Among 9 sheets that contain platinum, I am looking for one with an electron affinity of 5.38 eV, within 0.02 eV. I calculate the electron affinity one candidate at a time with LDA in SIESTA 5.4.2.

Before choosing, I collected the mean nearest-neighbour distance of each candidate from earlier calculations, as shown in the following table.

| candidate | form | mean nearest-neighbour distance (Å) |
|---|---|---|
| PtSnSe4 | single layer | 2.554 |
| PtSn2S6 | single layer | 2.461 |
| PtSe2 | parallel, Se over Se | 2.514 |
| PtO2 | single layer | 2.016 |
| ZrPtSnSe6 | single layer | 2.571 |
| PtSnSe2S2 | 2 layers | 2.463 |
| PtSeS | single layer | 2.414 |
| PtSnS4 | 3 layers | 2.415 |
| PtS2 | 4 layers | 2.381 |

Earlier results for sheets that contain platinum show that those with a larger mean nearest-neighbour distance mostly have a smaller electron affinity, and I used this to guide my choice.

The first candidate is PtSe2, with an electron affinity of 4.84 eV.

The value is too low. So the next pick is PtO2, whose mean nearest-neighbour distance is smaller, at 2.016 Å. It gives 5.47 eV.

Since the result is too high, I moved to PtS2, whose mean nearest-neighbour distance is larger at 2.381 Å. The result is 5.20 eV.

The search ends here without a match. Going by my results and the rule that guided the search, the wanted crystal should have a mean nearest-neighbour distance from 2.016 Å to 2.381 Å. None of the untried candidates lies in that interval. The nearest I came was 5.47 eV, for PtO2.